The goal is the strain along [001] under uniaxial stress that brings the mean nearest-neighbour distance of BaSrTi2O6 (Pmm2) to 2.060 Å, with a tolerance of 0.001 Å. The runs use SCAN in VASP. The search is limited to the settings 0, +0.8, +1.6 and +2.4 %.

We start at +1.6 % and obtain 2.064 Å. This is too high, and one run does not show which way to move, so the second run goes to +0.8 %. It gives 2.068 Å.

A straight line through the last two runs reaches the target at about +2.40 %. The nearest available setting is +2.4 %, which gives 2.060 Å. This value falls within the tolerance, and the search concludes.

The following table collects every run from this report in the order of execution.

| strain (%) | mean nearest-neighbour distance (Å) |
|---|---|
| 1.6 | 2.064 |
| 0.8 | 2.068 |
| 2.4 | 2.060 |